Among 8 crystals that contain tellurium, a crystal with a formation energy of −0.79 eV/atom (tolerance 0.02 eV/atom) is sought. Candidates are calculated one after the other with PBE+D3(BJ) using GPAW.

The mean atomic mass of each candidate is already known and is listed below.

```
candidate     structure  mean atomic mass (u)
VSnTe4            P-3m1                   113
Bi3Sb3Te4Se2       P3m1                   138
WMoTe2S2           P3m1                   100
VSn2Te3Se3         P3m1                   101
ScSbTe2Se          C2/m                   100
Bi5SbTe9             Cm                   154
Hf3TeS5              R3                    91
WMo3Te2S6            Pm                    77
```

The choice is guided by earlier results for crystals that contain tellurium, in which the formation energy is mostly higher where the mean atomic mass is higher. The first crystal calculated is Bi3Sb3Te4Se2, with a formation energy of −0.17 eV/atom. As the value lies above the target, VSn2Te3Se3 is selected, having a lower mean atomic mass of 101 u. It gives −0.26 eV/atom. Since the result is too high, a lower mean atomic mass is required. The candidate WMo3Te2S6 (77 u) gives −0.78 eV/atom. The crystal looked for is thus identified, its result matching the target of −0.79 eV/atom.